For InAu9Sn2 (P-6m2), the aim is a volume per atom of 21.100 Å³ within 0.040 Å³. The biaxial strain in the (0001) plane is varied, and each setting is calculated with r2SCAN in VASP. The available settings for this search are -3, -1.5, 0, +1.5 and +3 %, so the answer has to be taken from these alone.

A first calculation at 0 % gives a value of 20.803 Å³. With the value too low, the choice of the next setting follows from the fact that stretching a crystal usually gives it more volume. Accordingly, +1.5 % is tried next, and it yields 21.018 Å³. The change was in the right direction but too small, so we go on to +3 % and obtain 21.120 Å³. Since this matches the target of 21.100 Å³ within the tolerance, no further runs are needed. For reference, interpolation between the runs gives about +2.71 % as the setting for exactly 21.100 Å³.